The task is to set the strain along [11-20] under uniaxial stress so that the maximum zone-centre phonon frequency without LO shift of BN (wurtzite) is 1123 cm⁻¹, give or take 1 cm⁻¹. We use PBEsol calculations in Quantum ESPRESSO 7.5. Only the following settings are possible for the runs: -3, -2, -1 and 0 %.

We start at 0 %. The result is 1116 cm⁻¹. The search started at one end of the range, and the result was too low. That leaves only the settings on one side. I chose −1 % for the next run. The result was 1122 cm⁻¹. This meets the target. The setting is −1 %, and the value is 1122 cm⁻¹. The search took two runs.